# Finding the biaxial strain in the (111) plane at which LuAu (CsCl type) reaches a target density

Here the biaxial strain in the (111) plane is varied until the density of LuAu (CsCl type) comes to 14.323 g/cm³, allowing 0.020 g/cm³ either way. Each run is a PBE calculation in SIESTA 5.4.2. The set of settings is fixed at -3, -2, -1 and 0 %, and runs outside that set are not possible.

The first calculation is at 0 % and yields 14.182 g/cm³. Here it helps to recall that stretching a crystal usually lowers its density. The value is currently too low, so the next run uses -1 % and gives 14.334 g/cm³.

At -1 % the result, 14.334 g/cm³, is close enough to 14.323 g/cm³, so the search ends after two runs. Interpolated between the calculated points, the setting for exactly 14.323 g/cm³ is roughly -0.93 %.